We have 13 crystals that contain cadmium to choose from. We want one with a volume per atom of 28.778 Å³, give or take 0.200 Å³. Each candidate is calculated in turn with Stillinger-Weber in LAMMPS 22 Jul 2025. Each candidate comes with a known mean atomic mass, listed here:

| candidate | structure | mean atomic mass (u) |
|---|---|---|
| ZnCd4Te2Se2S | Cm | 96.02 |
| Zn6CdHgSe8 | Cm | 83.57 |
| Cd3Se2S | Cc | 87.87 |
| Zn5Cd2Te6S | R3m | 96.38 |
| Zn2Cd3TeSeS3 | P1 | 77.07 |
| Zn4CdTe2Se3 | R3m | 86.60 |
| ZnCd3HgSe5 | Cm | 99.81 |
| ZnCd3Se4 | Cm | 89.81 |
| Cd6TeSe5 | P3m1 | 99.74 |
| Zn4Cd2Te3S3 | Cm | 80.44 |
| CdTe | P6_3mc | 120.00 |
| Cd4HgTeSe4 | Cm | 109.37 |
| Cd3TeS2 | Cmc2_1 | 88.16 |

We can lean on earlier results for crystals that contain cadmium. In those, crystals with a higher mean atomic mass mostly had a larger volume per atom. The choice follows this trend.

First up is Zn5Cd2Te6S, with a volume per atom of 28.416 Å³. The result is too low. We move to a higher mean atomic mass and take Cd6TeSe5 (99.74 u). It gives 28.657 Å³. It meets the target within the tolerance. We have found our crystal.